The aim is to find the biaxial strain in the (0001) plane at which the band gap of Si3GeO8 (P3) reaches 4.630 eV, to within 0.007 eV. Calculations with AM05 in SIESTA are used for this. Runs can be performed only at -2.4, -1.2, 0, +1.2 and +2.4 %.

Starting at 0 % gives 4.574 eV. The result falls short of the target. To find the direction, a second run is made at −1.2 %, which gives 4.608 eV. A straight line through the last two runs reaches the target at about −2.0 %. The nearest available setting is −2.4 %, which gives 4.631 eV. That meets the target of 4.630 eV within the tolerance, and the search stops after three runs.

Each run mentioned above appears in the following table, earliest first.

| strain (%) | band gap (eV) |
|---|---|
| 0 | 4.574 |
| −1.2 | 4.608 |
| −2.4 | 4.631 |